# Band gap of PbO (P4/nmm) as a function of isotropic strain

To find the isotropic strain that gives PbO (P4/nmm) a band gap of 1.33 eV (within 0.02 eV), we ran a series of PBEsol calculations in the unnamed code. Only the settings 0, +0.6, +1.2, +1.8, +2.4 and +3 % can be used here, so any value in between has to be judged from these runs.

Run 1 is at 0 % and yields 0.90 eV. Starting from an extreme setting, the first result was too low. Settings on that side are exhausted by definition, so we move inward to +1.8 %. The result there is 1.18 eV. A linear estimate from the last two runs puts the target near +2.76 %. We run at +3 %, the closest available setting, and get 1.34 eV. That result is close enough to the target, and the search ends.